## Which of the crystals that contain indium has the wanted band gap

Among 10 crystals that contain indium, we looked for one with a band gap of 2.63 eV, within 0.08 eV. The band gap was calculated with HSE06@PBE in GPAW 26.7.0, candidate by candidate. A prior relaxation with PBEsol supplied the crystal structures. We already had the mean atomic mass of all candidates. Here it is.

```
candidate	mean atomic mass (u)
AlGaIn2S5O (Cm)	50
Al3InSb4 (P-4m2)	85
Al2In2S5O (C2)	46
Rb2AlInSe4 (I-42m)	79
AlIn2As3 (Cm)	80
Al3InN4 (Cm)	31
YAl3In2N6 (Cm)	40
AlIn3N4 (Cm)	53
Na2InCl3 (P-3m1)	45
RbInH8N4 (P4/n)	19
```

We relied on a trend seen in crystals that contain indium. Where the mean atomic mass was higher, the band gap was mostly smaller. The next candidate was picked on that basis.

First came Al3InSb4. Its band gap was 1.56 eV. This was too low. We picked AlIn3N4, with a lower mean atomic mass of 53 u. The result was 1.37 eV. AlIn3N4 moved the result away from the target, contrary to the rule. Other things besides mean atomic mass mattered. The search went on. Since the value is too low, we move to a lower mean atomic mass and calculate Al3InN4 (31 u), which yields 3.48 eV. The linear estimate gave a mean atomic mass of about 40 u. YAl3In2N6, at 40 u, was the nearest candidate left. Its result was 2.60 eV. This was the one. It met the target of 2.63 eV, and the search ended after four runs.